## Thickness of a film with (110) faces as a means of setting the minimum direct gap of ZnO (zinc blende)

The aim here is to find the thickness of a film with (110) faces for which ZnO (zinc blende) has a minimum direct gap of 2.620 eV, within 0.020 eV, using HSE06@PBE calculations in GPAW. Prior to these calculations, the structures were relaxed with PBE. Runs are limited to 6.5, 8.2, 9.8 and 11.5 Å, and no intermediate settings are available.

We begin at 9.8 Å, which gives 2.699 eV.

As the result is too high and the direction of change is not yet known, a second calculation follows at 8.2 Å. It yields 2.813 eV.

Since the last step moved away from the target, the next setting is 11.5 Å, in the opposite direction. The result is 2.610 eV.

This lies within the tolerance, and the search is complete after three runs in total.